**Search over biaxial strain in the (001) plane for a target minimum direct gap in Al3InN4 (Pm)**

At which biaxial strain in the (001) plane does the minimum direct gap of Al3InN4 (Pm) come to 2.53 eV, within 0.01 eV? r2SCAN calculations in VASP were used to find out. Only the settings 0, +1, +2 and +3 % were available for runs.

At 0 %, the initial run yielded 2.62 eV. The search started from an end setting, where the value was found to be too high. This left settings on one side only. +2 % followed and yielded 2.53 eV. That value lay within the tolerance, and the search was closed.